## Dependence of the volume per atom of In4SbAs2P (Cm) on biaxial strain in the (001) plane, with a search for a set value

Calculations with MACE-MPA-0 in MACE 0.3.16 serve to establish the biaxial strain in the (001) plane at which In4SbAs2P (Cm) attains a volume per atom of 29.94 Å³, within 0.03 Å³. The available runs are restricted to the settings -2.25, -1.5, -0.75 and 0 %.

The search starts at 0 %, where the result is 30.33 Å³. It is known that stretching a crystal usually gives it more volume. With the present value too high, the appropriate next setting is −0.75 %, and it gives 30.12 Å³.

From the last two runs, a linear estimate puts the target at approximately −1.39 %. The next run is therefore at −1.5 %, the nearest setting available, and gives 29.92 Å³. This meets the target within the tolerance, and the search is concluded.

The following table summarises every run in the order in which it was carried out.

```
strain (%)  volume per atom (Å³)
0                          30.33
−0.75                      30.12
−1.5                       29.92
```